At which strain along [0001] under uniaxial stress does Hf2CoNiSi2 (R3m) attain a mean nearest-neighbour distance of 2.4925 Å, within a tolerance of 0.0006 Å? Calculations with PET-OMat-S in UPET 0.3.1 are used to answer this. Runs can be carried out at -0.5, 0, +0.5 and +1 % only.

A first calculation is carried out at 0 %. It gives 2.4876 Å.

The present value is too low. As stretching a crystal usually moves its atoms apart, the appropriate next setting is +0.5 %. The calculation at this setting gives 2.4924 Å. The result matches the target within the tolerance, and the workflow stops after two runs.